The aim is to find the biaxial strain in the (001) plane at which WMoS4 (Pm) attains a band gap of 1.291 eV (tolerance 0.010 eV). Calculations with HSE06@PBE in GPAW 26.7.0 are used to answer this. The structures used here are those obtained from an earlier relaxation with PBE+D3(BJ). Only the settings 0, +0.75, +1.5 and +2.25 % are accessible to the calculations.

The search begins at 0 %, which gives 1.319 eV. An extreme setting was used for the first run, and the resulting value exceeded the target. The remaining settings all lie on one side of it. Of these, +0.75 % came next and gave 1.286 eV. This meets the target within the tolerance. The search concludes after two runs. Interpolation between the calculated points gives about +0.636 % for a value of exactly 1.291 eV.